This section follows a search for the pressure at which the change in volume per atom of Na2GeO3 (Cmc2_1) equals -7.2 % within 1.0 %, using AM05 in VASP. Runs exist for 5, 10, 15 and 20 GPa and for no other settings, so the question has to be answered on this grid.

A first calculation at 15 GPa yields -17.3 %.

The result is too low, but from one point we cannot yet see the direction. A second run at 5 GPa gives -7.6 %. Since this lies within the tolerance, no further runs are needed. In total the search took two runs.